**Finding the biaxial strain in the (001) plane that gives NaPN2 (I-42d) a chosen band gap**

This section looks for the biaxial strain in the (001) plane that gives NaPN2 (I-42d) a band gap of 6.08 eV, allowing a tolerance of 0.02 eV. The calculations were carried out with HSE06@PBE in GPAW 26.7.0. The crystal structures had already been relaxed with PBEsol before these calculations were done. Only a fixed set of settings was available for the calculations, namely 0, +1.5, +3 and +4.5 %, so the answer has to be one of these.

At +4.5 %, the first calculation gives 5.82 eV.

The first run used the setting at one end of the available range, and the value it gave was too low. This meant that only the settings on one side of it were left to try, so the next run used +1.5 %, which gave 6.08 eV.

Since this is within the tolerance, the search stopped at this point, having taken two runs.